Among 12 crystals with the Heusler structure, I searched for a longitudinal speed of sound of 2.489 km/s within 0.200 km/s, running r2SCAN in VASP 6.6.1 for one candidate at a time. The table lists the candidates and their mean atomic mass, which is known in advance.

| candidate | mean atomic mass (u) |
|---|---|
| GaFeCo2 | 60.86 |
| FeNi2Sb | 73.75 |
| FeRu2Sn | 94.17 |
| Ni2AgGe | 74.47 |
| TiCo2Sn | 71.11 |
| V2FeMo | 63.42 |
| MnCo2Si | 50.22 |
| LaAlHg2 | 141.77 |
| ZrCo2Sn | 81.95 |
| VAlFe2 | 47.40 |
| LaTlHg2 | 186.12 |
| AlGaRu2 | 74.71 |

Among crystals with the Heusler structure, a higher mean atomic mass has mostly gone with a lower longitudinal speed of sound in earlier results, so the search uses that. Starting with Ni2AgGe, the longitudinal speed of sound comes out as 4.347 km/s. Above target, so the next candidate has a higher mean atomic mass: FeRu2Sn at 94.17 u. It gives 5.792 km/s. For FeRu2Sn the value moved away from the target. The tendency with mean atomic mass does not hold here. Since the value is too high, a higher mean atomic mass is needed. LaTlHg2, with 186.12 u, gives 2.461 km/s. That is close enough to 2.489 km/s to be within the tolerance, so this crystal is the one sought.